Which of the crystals that contain oxygen has the mean nearest-neighbour distance we want

Finding which of the 10 crystals that contain oxygen has a mean nearest-neighbour distance of 2.199 Å, within 0.010 Å, meant calculating the candidates one after the other, which I did with SevenNet-l3i5 in SevenNet 0.13.0. The mean atomic mass was known beforehand for all candidates, and I have listed it in the table below.

\begin{tabular}{lrr}
\hline
candidate & structure & mean atomic mass (u) \\
\hline
Zn3In2O6 & R3m & 47.43 \\
Sr2TiSnO6 & P4/mcc & 43.78 \\
Ba2CoH6O6 & P2\_1/c & 29.04 \\
ZrGe2S2O4 & P1 & 40.51 \\
HfSnO4 & I4\_1md & 60.20 \\
LiNbO3 & Cmcm & 29.57 \\
SrSn2PbO6 & I-42m & 62.82 \\
TaNbAg2O6 & R-3 & 58.56 \\
ZrTi3O8 & P-42m & 30.23 \\
MgGa2O4 & I4/mmm & 32.54 \\
\hline
\end{tabular}

In earlier results for crystals that contain oxygen, the ones with a higher mean atomic mass mostly have a larger mean nearest-neighbour distance too, so I picked candidates with that in mind.

To begin with I took Sr2TiSnO6, which gave 2.124 Å.

Being too low, the result pointed to a crystal with a higher mean atomic mass. That was Zn3In2O6, at 47.43 u, with a result of 2.029 Å.

Contrary to the rule of thumb, Zn3In2O6 took the value further from the target, which shows that the mean atomic mass does not decide everything. The search went on nonetheless. To bring the value up, the next candidate needed a higher mean atomic mass, so I took TaNbAg2O6 (58.56 u), which gave 2.099 Å.

That is too low, so next I took a crystal with a higher mean atomic mass: SrSn2PbO6, whose mean atomic mass is 62.82 u. It gave 2.195 Å.

This time the result was 2.195 Å for SrSn2PbO6, close enough to 2.199 Å, and four runs had been enough.